To find which of 17 crystals that contain platinum came to a longitudinal speed of sound of 4.62 km/s, within 0.07 km/s, candidates were calculated singly in VASP with LDA. The following table lists the mean nearest-neighbour distance of every candidate, as obtained in earlier calculations.

| candidate | mean nearest-neighbour distance (Å) |
|---|---|
| Al5Ni2Cu2Pt (P3m1) | 2.406 |
| NiPt3 (Cu3Au type) | 2.690 |
| FeCoNiPt (P4mm) | 2.472 |
| ZrPtGe (half-Heusler) | 2.642 |
| YPt2 (cubic Laves) | 2.823 |
| HfPtSi (half-Heusler) | 2.602 |
| PtSn2 (fluorite) | 2.780 |
| LiPt7 (Fm-3m) | 2.728 |
| FeNiPt2 (P4/mmm) | 2.609 |
| Ca2Pt3O8 (R-3m) | 2.051 |
| PdPt3Si4 (Pm) | 2.413 |
| InPt2As (Pmn2_1) | 2.558 |
| Be5Pt (F-43m) | 2.200 |
| ZnPt3 (Cu3Au type) | 2.727 |
| Ni2PdPtSi2 (P3m1) | 2.301 |
| FeNi2Pt (Pmmm) | 2.462 |
| MgPtSb (half-Heusler) | 2.700 |

Among crystals that contain platinum, a larger mean nearest-neighbour distance had mostly gone with a lower longitudinal speed of sound in earlier results. The choice was guided by this.

The first candidate was Be5Pt, whose longitudinal speed of sound came out as 7.34 km/s. The value lay above the target, so PtSn2, with a larger mean nearest-neighbour distance (2.780 Å), followed. It gave 3.74 km/s. The straight line through the last two points reached the target at a mean nearest-neighbour distance near 2.638 Å. The next candidate was therefore ZrPtGe, whose mean nearest-neighbour distance is 2.642 Å. It gave 4.93 km/s. A straight line through the last two results put the target at a mean nearest-neighbour distance of about 2.678 Å. Of the remaining candidates, NiPt3 came nearest, at 2.690 Å, and it gave 4.68 km/s. This was the crystal sought, and the search ended after four runs.